The question was at which biaxial strain in the (0001) plane the Fermi velocity of ZrTiN2 (R-3m) would reach 6.7 ×10⁵ m/s, within 0.1 ×10⁵ m/s. Calculations with PBE in Elk 10.4.9 were used to answer it. The atomic positions and cells had been relaxed with LDA before the present calculations were made. Only the settings -1, 0, +1 and +2 % were open to calculation.

At 0 %, the first calculation yielded 6.9 ×10⁵ m/s. The value was too high. Since one run alone did not indicate the direction, a second one followed at -1 %, giving 7.0 ×10⁵ m/s.

The last two runs, joined by a straight line, pointed to about +2.0 %. The next run was therefore made at +2 %, the nearest setting available, and gave 6.5 ×10⁵ m/s. A linear estimate from the last two runs placed the target near +0.8 %. The run was made at the nearest available setting, +1 %, and gave 6.7 ×10⁵ m/s. This result met the target of 6.7 ×10⁵ m/s within the tolerance, which ended the search after four runs.